To find which of 11 crystals that contain sodium reaches an effective hole mass of 0.62 mₑ (within 0.02 mₑ), I ran PBEsol in FLEUR MaX-R8.1 on one candidate after another. Here is the band gap for each candidate, taken from earlier calculations:

| candidate | structure | band gap (eV) |
|---|---|---|
| Na2S | antifluorite | 2.42 |
| BaNaP | P-62m | 0.80 |
| Na8Se3S | Pm-3m | 2.09 |
| NaLiS | P6_3/mmc | 3.00 |
| Na2O | Pn-3m | 0.66 |
| NaSrSb | P-62m | 0.95 |
| NaTaO2 | P6_3/mmc | 1.35 |
| Na2Te | antifluorite | 2.03 |
| Na8SeS3 | Pm-3m | 2.30 |
| NaInSe2 | R-3m | 1.01 |
| Na2Se | antifluorite | 1.99 |

For crystals that contain sodium, earlier results show that those with a larger band gap mostly have a larger effective hole mass, so I used that to guide the choice.

1. The first candidate is BaNaP, and its effective hole mass comes out as 0.31 mₑ.
2. To bring the value up, Na2Se is chosen for its larger band gap (1.99 eV). Result: 0.73 mₑ.
3. With the value too high, the next candidate is NaTaO2, with a smaller band gap (1.35 eV). It yields 0.63 mₑ.

That matches 0.62 mₑ, so this is the crystal I was after, found in three runs.